Which of 9 crystals of three elements has an elastic constant C44 of 36.71 GPa, to within 5.00 GPa? We calculate the elastic constant C44 for one candidate at a time, using PET-OMat-S in UPET. The volume per atom of every candidate is already known from earlier calculations, and the values are collected in the following table.

| candidate | structure | volume per atom (Å³) |
|---|---|---|
| HfW5N6 | P-6m2 | 10.467 |
| LiGa2Ru | Heusler | 13.970 |
| Si5Ge5Sn2 | P3m1 | 24.221 |
| FeCoNi2 | I-4m2 | 11.016 |
| Ba2SbI | P3m1 | 53.439 |
| Nb3AlCu2 | P4/mmm | 15.725 |
| ScInN2 | P-4m2 | 15.377 |
| VInO3 | R-3 | 25.375 |
| Ba2CaN2 | I4/mmm | 26.809 |

For crystals of three elements, earlier results indicate that volume per atom and elastic constant C44 mostly run against each other. A larger volume per atom tends to mean a smaller value of elastic constant C44, and we let this steer the search. First we calculate HfW5N6 and obtain an elastic constant C44 of 160.71 GPa. The value lies above the target, so the next candidate should have a larger volume per atom. We take Ba2CaN2, with 26.809 Å³, and obtain 17.28 GPa. Joining the last two results by a straight line, we expect the target near a volume per atom of 24.595 Å³. The closest remaining candidate is Si5Ge5Sn2, at 24.221 Å³, which yields 37.63 GPa. This is the crystal we were looking for, and it took three runs to find it.